### Worked solution: matching the lattice parameter c of MgI2 (CdI2 type) by choice of share of I replaced by Cl

Here I determine the share of I replaced by Cl at which MgI2 (CdI2 type) reaches a lattice parameter c of 6.2732 Å, within 0.0600 Å, by calculation with r2SCAN+D3(BJ) in VASP 6.6.1. I can only carry out calculations at 0, 16.7, 83.3 and 100 % and at no other setting.

The first run, at 16.7 %, gives 6.8692 Å. Since the result is too high and a single run shows no direction, I add a run at 83.3 %. It yields 6.2743 Å. That is close enough to the target of 6.2732 Å, and I stop.